This section traces a search for the pressure at which the minimum direct gap of BN (zinc blende) equals 9.581 eV, within 0.010 eV, based on r2SCAN calculations performed in GPAW. Calculations are available only at the following settings: 0, 4, 8, 12 and 16 GPa.

The first run, at 8 GPa, gives 9.678 eV.

As the result is too high and the direction of change is not yet known, a second calculation at 4 GPa follows, giving 9.630 eV.

A linear estimate from the last two results places the target near -0.1 GPa. We therefore run at 0 GPa, the closest available setting, and obtain 9.579 eV.

The value falls within the tolerance, and the search stops here, having used three runs.